## Determination of the biaxial strain in the (001) plane that sets the density of ZrN (rock salt)

This search looks for the biaxial strain in the (001) plane that gives ZrN (rock salt) a density of 7.321 g/cm³, allowing 0.010 g/cm³. All runs are done in VASP 6.6.1 with r2SCAN. Runs are possible only at the following settings: -0.75, 0, +0.75 and +1.5 %.

The first run, at 0 %, gives 7.239 g/cm³.

So far the result is too low. It is known that stretching a crystal usually lowers its density. The next setting is therefore −0.75 %, and it yields 7.325 g/cm³.

With this result inside the tolerance of the target, the search is complete.